# Finding the strain along [111] under uniaxial stress that gives GaSb (zinc blende) the wanted phonon-limited hole mobility at 300 K across the stress

Task: find the strain along [111] under uniaxial stress at which the phonon-limited hole mobility at 300 K across the stress of GaSb (zinc blende) reaches 2789.3 cm²/(V s), within 100.0 cm²/(V s). Each trial is a PBEsol calculation in Quantum ESPRESSO. Mobilities combine HSE06 bands (VASP) with GGA electron–phonon couplings (Quantum ESPRESSO). For this exercise, the available settings are limited to 0, +0.75, +1.5 and +2.25 %.

A first calculation at 0 % yields 936.1 cm²/(V s). Since the starting setting was an extreme one and its result came out too low, the search can only move in one direction. Trying +1.5 % gives 2783.1 cm²/(V s). The target of 2789.3 cm²/(V s) is now met within the tolerance, and the search is complete.